# Screening films with (110) faces for a target band gap

Out of 10 films with (110) faces, I want one whose band gap comes to 2.5 eV within 0.1 eV. The calculations use PBE in the unnamed plane-wave code, and I do them for one candidate at a time.

The candidates and their mean nearest-neighbour distances, taken from earlier calculations, are listed below.

| candidate | crystal structure | film | mean nearest-neighbour distance (Å) |
|---|---|---|---|
| MgO(110) | rock salt | 10.4 Å | 2.07 |
| Mn2AlGa(110) | Pmmm | 13.0 Å | 2.62 |
| AgGaS2(110) | – | 8 Å, S at the surface | 2.32 |
| HfO2(110) | P4_2/mnm | 13.8 Å | 2.02 |
| NiPt(110) | P4/mmm | 11.5 Å | 2.61 |
| Ba2YNbO6(110) | Fm-3m | 12.0 Å | 2.17 |
| BP(110) | zinc blende | 6.4 Å | 1.92 |
| Ti3Pd5(110) | P4/mmm | 4.7 Å | 2.55 |
| VNi4Mo(110) | C2/m | 7.4 Å | 2.45 |
| Sn4PbTe4Se(110) | I4mm | 6.4 Å | 2.93 |

Earlier results for films with (110) faces show that those with a larger mean nearest-neighbour distance mostly have a smaller band gap. This relation guides the choice among the candidates.

I began with NiPt(110). Its band gap comes out as 0.0 eV. That is too low, so the next candidate should have a smaller mean nearest-neighbour distance. I chose HfO2(110), whose mean nearest-neighbour distance is 2.02 Å. It gives 3.7 eV. From the last two runs, a straight line reaches the target at a mean nearest-neighbour distance of about 2.21 Å. I took Ba2YNbO6(110) (2.17 Å), the nearest one left, and got 2.5 eV. That is within tolerance of the target, so this is the crystal the search was for.